The pressure at which PbSe (rock salt) attains a chosen elastic constant C11

The aim here is to find the pressure at which PbSe (rock salt) has an elastic constant C11 of 162.23 GPa to within 3.00 GPa. We address this with PBEsol in Quantum ESPRESSO. Runs are available at 0, 2, 4 and 6 GPa and at no other settings.

Beginning at 6 GPa, we find 207.29 GPa. Because the first run was already at a limit of the range and came out too high, the remaining choices all fall on one side. 2 GPa was next in line and produced 161.63 GPa. The run at 2 GPa gives 161.63 GPa, which meets the target, so we stop here after two runs.